Share of Ge replaced by Al as a control on the film height of GeAs (sheet)

Calculations with SevenNet-l3i5 in SevenNet are used to determine the share of Ge replaced by Al at which GeAs (sheet) has a film height of 5.043 Å, to within 0.004 Å. It should be kept in mind that the calculations were restricted to 0, 5.56, 8.33 and 16.67 %.

A first calculation at 16.67 % gives a value of 4.976 Å. With the extreme setting already giving too low a value, the search can only proceed in one direction. The next run therefore uses 5.56 %, and the value it gives is 5.041 Å. This result, 5.041 Å at 5.56 %, is within the tolerance, so 5.56 % is the answer.